Which of the crystals of space group Cm has the wanted volume per atom

Here I look among 11 crystals of space group Cm for one with a volume per atom of 21.44 Å³ within 0.60 Å³, calculating each candidate in turn with r2SCAN in the unnamed plane-wave code.

The table lists the mean atomic mass, which I already have for all candidates.

| candidate | mean atomic mass (u) |
|---|---|
| AlIn2BN4 | 40 |
| GaB5Sb6 | 71 |
| MgInAgSe3 | 81 |
| Al4GaInN6 | 31 |
| Si5GeSnPb | 67 |
| AlGa5As2P4 | 54 |
| Si3GeSn2 | 66 |
| B2PN | 17 |
| Sn5SbAs6 | 97 |
| AlGaIn4As6 | 84 |
| Hf2Ti4C3N3 | 52 |

Earlier results for crystals of space group Cm show that those with a higher mean atomic mass mostly have a larger volume per atom. I use this to choose the next candidate.

My first choice is Al4GaInN6, which gives 11.34 Å³.

To bring the value up I need a higher mean atomic mass, so I calculate Si3GeSn2 (66 u) and find 24.94 Å³.

Linear estimate: a mean atomic mass of about 57 u. Among the remaining crystals AlGa5As2P4 is closest, with 54 u, and I find 21.09 Å³.

That matches the target of 21.44 Å³ within the tolerance, so I stop here.